The strain along [0001] under uniaxial stress is sought at which Zr3Hf2O10 (R-3m) has a volume per atom of 10.830 Å³, with a tolerance of 0.004 Å³. Calculations with PET-MAD-S 1.6 in UPET decide the question. Only the settings -3, -2, -1 and 0 % can be computed.

Run 1: at 0 %, result 10.861 Å³.

Present result: too high. Relevant relation: stretching a crystal usually gives it more volume. Next setting: -1 %. Result at -1 %: 10.830 Å³.

The tolerance is met, and no further runs are needed. The search took two runs.